The question here is which of 9 crystals of space group P6_3/mmc has a Young's modulus of 122.37 GPa, within 2.00 GPa. The Young's modulus is calculated with WC in SIESTA 5.4.2, for one candidate at a time. For each of the candidates, the volume per atom has been determined in previous calculations. The values are as follows.

| candidate | volume per atom (Å³) |
|---|---|
| Li3Sb | 19.72 |
| Pd | 14.65 |
| LuMg2 | 24.55 |
| LaCuO2 | 17.80 |
| Li3As | 16.15 |
| Li3P | 14.84 |
| CsBr | 56.65 |
| RbTlTe2 | 36.75 |
| Li2S | 13.99 |

Earlier results for crystals of space group P6_3/mmc show that those with a larger volume per atom mostly have a lower Young's modulus. This guides the choice among the candidates. The first candidate is Li3As, whose Young's modulus comes out as 77.63 GPa. Since the result falls short of the target, we turn to a smaller volume per atom and take Pd, with 14.65 Å³, which gives 123.16 GPa. This is the crystal that was sought, and the search ends here.